### Target mean nearest-neighbour distance search across crystals that contain silver

We go through 10 crystals that contain silver one at a time, computing the mean nearest-neighbour distance with PBEsol in the unnamed plane-wave code, until one lands within 0.0300 Å of 2.8908 Å. The mean atomic mass is already known for every candidate:

| candidate | mean atomic mass (u) |
|---|---|
| LuAgS2 (I4_1/amd) | 87 |
| AgAuPb3 (C2) | 185 |
| Ni2AgSi (Heusler) | 63 |
| AgBiS2 (R-3m) | 95 |
| Al2GaAg3O6 (C2/m) | 45 |
| NaAg3Sb4Se7S (R3m) | 89 |
| Y3Mg3CuAg2 (Amm2) | 69 |
| In4AgAu (P4/mmm) | 127 |
| Cu2AgSn (F-43m) | 88 |
| Ag6TeO6 (R-3) | 67 |

Within crystals that contain silver, earlier results show that a higher mean atomic mass mostly means a larger mean nearest-neighbour distance. The search relies on this rule for these crystals only. The calculation for NaAg3Sb4Se7S, our first pick, gives 2.7990 Å. We need a higher value and turn to AgBiS2, with a higher mean atomic mass of 95 u. It returns 2.7452 Å. Against expectation, AgBiS2 takes us further from the target. Clearly the mean atomic mass is not the only factor. We carry on. Since the value is too low, we try In4AgAu, which has a higher mean atomic mass (127 u). Result: 2.8347 Å. The result lies below the target. Next is AgAuPb3, whose mean atomic mass is higher (185 u), and it yields 2.9052 Å. That settles it. This crystal is the one sought, found after four runs.